## Finding a target Debye temperature among crystals that contain cobalt

Among 13 crystals that contain cobalt, we look for one with a Debye temperature of 447.55 K, within 7.00 K. We calculate candidates one by one with SevenNet-0 in SevenNet 0.13.0. We already know the mean nearest-neighbour distance of each candidate from previous calculations. The values are as follows.

```
candidate,structure,mean nearest-neighbour distance (Å)
LiGa2Co,Heusler,2.55
CoCuPtRu,P4mm,2.55
MgCo2O3,Imm2,1.99
Co3Pd,P-6m2,2.50
NbCo10Mo,R-3,2.50
Na2FeCoO4,P-3m1,2.15
CoCuAuSn,Pmmm,2.70
CoNiCuRu,I-4m2,2.56
Nb6CoRh,Pm-3,2.61
TaCo6Ge6,P6/mmm,2.45
Ti3CoPd2Ge3,Amm2,2.49
TiCoNiSi6,P3m1,2.33
CoNi7Si4Ge4,Pm,2.33
```

For crystals that contain cobalt, earlier results link a larger mean nearest-neighbour distance to a lower Debye temperature in most cases. We let this steer the search.

First we calculate CoNiCuRu, which gives a Debye temperature of 299.81 K. Too low. A smaller mean nearest-neighbour distance should help, so we try Na2FeCoO4 (2.15 Å) and get 444.11 K. This crystal meets the requirement, and we end the search.